The search concerned 10 crystals that contain zirconium. A formation energy of -0.8093 eV/atom, with a tolerance of 0.0500 eV/atom, was to be found, and the candidates were calculated one at a time at the PET-OMAD-S level with UPET. Values of mean nearest-neighbour distance from earlier calculations are collected below for all candidates.

| candidate | mean nearest-neighbour distance (Å) |
|---|---|
| ZrNb3 (Cmmm) | 2.792 |
| ZrSiGeN4 (I2_12_12_1) | 1.813 |
| Zr2VCN2 (I4mm) | 2.123 |
| Zr3Hf (P-6m2) | 3.123 |
| ZrWC (Ima2) | 2.392 |
| Zr2Au (I4/mmm) | 2.946 |
| ZrHf5N6 (C2/m) | 2.233 |
| Zr3NbC4 (Pm-3m) | 2.303 |
| ZrWN2 (R-3m) | 2.191 |
| Zr2GaSb (Amm2) | 2.735 |

Since, for crystals that contain zirconium, a larger mean nearest-neighbour distance has mostly been accompanied by a higher formation energy in earlier results, candidates are chosen with this in view.

1. A first calculation for ZrNb3 gave 0.0530 eV/atom.
2. A result above the target was obtained, so ZrHf5N6 was selected, having a smaller mean nearest-neighbour distance of 2.233 Å. The calculation gave -1.9478 eV/atom.
3. A result below the target was obtained, so ZrWC was selected, having a larger mean nearest-neighbour distance of 2.392 Å. The calculation gave -0.0046 eV/atom.
4. Drawing a straight line through the previous two results pointed to a mean nearest-neighbour distance of about 2.326 Å. Among those left, Zr3NbC4 (2.303 Å) was closest. Its result was -0.8856 eV/atom.

The search was stopped after four runs. As follows from the results collected and the rule applied, the wanted crystal should have a mean nearest-neighbour distance between 2.303 Å and 2.392 Å. No candidate in this interval remains to be tried. Of the values obtained, -0.8856 eV/atom for Zr3NbC4 came closest to -0.8093 eV/atom.